To identify which of 10 films with (010) faces had a minimum direct gap of 4.3 eV within 0.1 eV, the candidates were calculated individually with PBE in Quantum ESPRESSO.

The following table records the mean nearest-neighbour distance of the candidates, taken from calculations made earlier.

```
candidate	crystal structure	film	mean nearest-neighbour distance (Å)
YTaO4(010)	P2/c	5.5 Å	1.9471
ZnGeN2(010)	Pna2_1	9.7 Å	1.8802
TaNbO5(010)	Cm	3.9 Å	1.8571
ZnHg2Se2S(010)	Cm	8.5 Å	2.4361
SiGeO4(010)	Cc	4.4 Å	1.6590
Y2O3(010)	Pbcn	11.6 Å	2.2107
YSc2AlN4(010)	C2/m	6.4 Å	2.0069
La2ScInO6(010)	P2_1/c	8.6 Å	2.1544
AlIn3P4(010)	Cm	6.2 Å	2.4623
Ti2N2O(010)	Cc	5.2 Å	1.8762
```

Among films with (010) faces, a larger mean nearest-neighbour distance had been found mostly to go with a smaller minimum direct gap in earlier results. The search made use of this trend. Starting with La2ScInO6(010), the calculation gave 2.7 eV. The value lay below the target, so the search moved to a smaller mean nearest-neighbour distance. For TaNbO5(010), with 1.8571 Å, the calculation gave 2.8 eV. To raise the result, a candidate with a smaller mean nearest-neighbour distance was selected, namely SiGeO4(010) (1.6590 Å). It gave 4.3 eV. The crystal was therefore the one sought, and the search concluded.